At which share of Sn replaced by Ge does the Young's modulus of ScAuSn (half-Heusler) come to 125.99 GPa, within 0.50 GPa? This was determined from PBEsol calculations in the unnamed plane-wave code. Within this study, runs can be made at 0, 25, 50, 75 and 100 % and at no other setting.

Our initial setting of 0 % gives 128.47 GPa.

25 % was tried next, because the first run, made at the end of the range of settings, gave a value that was too high and left candidates on one side only. It gave 126.20 GPa.

The result agrees with the target of 125.99 GPa within the tolerance, so the search stopped here.